For HfSeS (C2/m), the pressure that brings the density to 7.453 g/cm³ within 0.040 g/cm³ was sought through calculations with rev-vdW-DF2 in CP2K. Calculations can be performed only at the following settings: 0, 1.5, 3, 4.5 and 6 GPa.

The search was begun at 0 GPa, where 6.732 g/cm³ was obtained. The result up to this point was too low. This, together with the fact that pressure raises the density, led to 3 GPa being calculated next, and 7.242 g/cm³ was obtained. A linear estimate from the last two runs places the target near 4.2 GPa. The run was made at 4.5 GPa, the closest setting available, and gave 7.429 g/cm³. With this, the target was reached to within the tolerance after three runs in total.